The aim was a band gap of 0.399 eV for SiGe (wurtzite), with a tolerance of 0.050 eV, reached by varying the biaxial strain in the (0001) plane. All runs were done in VASP at the r2SCAN level. Runs were available for 0, +1.5, +3 and +4.5 %, and only for these.

The search began at 0 %, which gave 0.659 eV.

Next came +1.5 %, which gave 0.501 eV. It was chosen because the first run, made at an extreme setting, had given a value that was too high, leaving settings on one side only.

The straight line through the last two points crossed the target at about +2.5 %. At +3 %, the nearest setting, the result was 0.236 eV.

Between the neighbouring settings +1.5 % and +3 %, the results bracketed the target of 0.399 eV, yet neither lay within the tolerance. The nearer of the two was +1.5 %, at 0.501 eV. Interpolating in a straight line gave about +2.1 % for the target.

Every run mentioned above appears in the table that follows, ordered as it was carried out.

<table>
<tr><th>strain (%)</th><th>band gap (eV)</th></tr>
<tr><td>0</td><td>0.659</td></tr>
<tr><td>1.5</td><td>0.501</td></tr>
<tr><td>3</td><td>0.236</td></tr>
</table>